# Which of the crystals of space group P4/m that contain boron has the formation energy we want

Which of 8 crystals of space group P4/m that contain boron has a formation energy of -0.509 eV/atom, to within 0.010 eV/atom? To find out, the formation energy is calculated for one candidate at a time with PBEsol in VASP.

Earlier calculations already give the mean nearest-neighbour distance of each candidate, as the table below shows.

```
candidate  mean nearest-neighbour distance (Å)
CaTiB4C4                                1.7138
SrTiB4C4                                1.7384
CaMnB4C4                                1.7365
CaHfB4C4                                1.7244
LaNdB4C4                                1.7784
MnFeMo4B4                               2.1203
LaScB4C4                                1.7540
CaZrB4C4                                1.7304
```

The choice is guided by what earlier results show for crystals of space group P4/m that contain boron: those with a larger mean nearest-neighbour distance mostly have a lower formation energy.

The search opens with CaHfB4C4, and the result is -0.330 eV/atom.

That is too high, so the next candidate should have a larger mean nearest-neighbour distance: LaNdB4C4, with 1.7784 Å. It gives -0.475 eV/atom.

To bring the value down, the next choice has a larger mean nearest-neighbour distance: MnFeMo4B4, at 2.1203 Å, giving -0.507 eV/atom.

This crystal is the one the search set out to find.